A target minimum direct gap among films that contain phosphorus

The search asks which of 11 films that contain phosphorus has a minimum direct gap of 1.38 eV, within 0.05 eV. The minimum direct gap is calculated with PBEsol in VASP, one candidate at a time. Values of the mean nearest-neighbour distance for all candidates, taken from earlier calculations, appear in the following table.

```
candidate        crystal structure                     film  mean nearest-neighbour distance (Å)
Al5AsP4(100)                   I-4                    8.7 Å                                 2.35
AlInAsP(100)                Pmn2_1                    8.2 Å                                 2.42
BiPO4(001)                    Cmcm                    7.2 Å                                 1.67
Al2Ga3Sb4P(100)               Imm2                    4.2 Å                                 2.53
Al2GaAsP2(010)                Imm2                   11.7 Å                                 2.36
CdSnP2(11-20)                 P3m1                    6.2 Å                                 2.48
Al4PN3(11-20)                 P3m1                    6.5 Å                                 1.89
Al4InAs2P3(100)               Imm2                    4.0 Å                                 2.34
Na3PTeS3(001)                    –  14 Å, Te at the surface                                 2.40
In2PN(11-20)                   R3m                    7.6 Å                                 2.21
Al5SbAs3P(010)                  Cm                    4.1 Å                                 2.39
```

The choice of candidates followed a trend seen in earlier results for films that contain phosphorus, where a larger mean nearest-neighbour distance mostly comes with a smaller minimum direct gap.

The search begins with Al2Ga3Sb4P(100), and the calculation gives 0.53 eV. Being below the target, this calls for a smaller mean nearest-neighbour distance. The next candidate is therefore Al4InAs2P3(100), whose mean nearest-neighbour distance of 2.34 Å leads to 1.84 eV. Drawing a straight line through the two most recent results places the target near a mean nearest-neighbour distance of 2.41 Å. The nearest remaining candidate is AlInAsP(100) (2.42 Å), which yields 1.35 eV. That result matches the target of 1.38 eV, so this crystal is the one that was sought.